Using UPET 0.3.1 with PET-OMat-S, we search for the biaxial strain in the (001) plane that gives Al5Ni2Cu2Ir (Cm) a density of 6.936 g/cm³, accepting any result within 0.020 g/cm³ of this value. Runs are available at -2, -1, 0, +1 and +2 % and at no other setting.

At 0 %, the starting point of the search, the result is 6.858 g/cm³.

As the current result is too low and stretching a crystal usually lowers its density, the search continues on the side this indicates, with -2 %. That run gives 7.029 g/cm³.

The linear estimate from the last two runs places the target at roughly -0.9 %, so the next run is made at -1 %, the nearest setting available. It gives 6.945 g/cm³.

The result therefore agrees with the target of 6.936 g/cm³ within the tolerance, and no further runs are needed.